The aim is to find the share of Nb replaced by V at which the density of states near the Fermi level of TaNb5N6 (P-62m) reaches 0.301 states/eV per atom, within 0.007 states/eV per atom. This is determined by calculations with r2SCAN in VASP 6.6.1. No settings other than 0, 20, 60, 80 and 100 % are accessible to calculation.

Starting at 60 %, the calculation gives 0.255 states/eV per atom. With the value too low and the trend unknown, the next run is placed at 0 %, giving 0.174 states/eV per atom.

The straight line through the two most recent points crosses the target at about 94 %. A run at 100 %, the nearest available setting, gives 0.305 states/eV per atom. The target of 0.301 states/eV per atom is reached at 100 %, with a value of 0.305 states/eV per atom. This completes the search after three runs.